## Finding the right strain along [111] under uniaxial stress for the mean nearest-neighbour distance of BeSe (zinc blende)

The aim was a mean nearest-neighbour distance of 2.2137 Å for BeSe (zinc blende), within 0.0020 Å, by adjusting the strain along [111] under uniaxial stress. All runs were PBE+D3(BJ) calculations in VASP. Bear in mind that the only settings available for runs are -3.6, -2.4, -1.2 and 0 %.

Starting at -3.6 %, I obtained 2.1694 Å. So far the value had come out too low. As stretching a crystal usually moves its atoms apart, the sensible next step was -1.2 %, and that run gave 2.1980 Å.

A straight line through the last two runs reaches the target at about +0.1 %. The nearest available setting is 0 %, which gave 2.2139 Å. That falls within the tolerance, so no further runs were needed.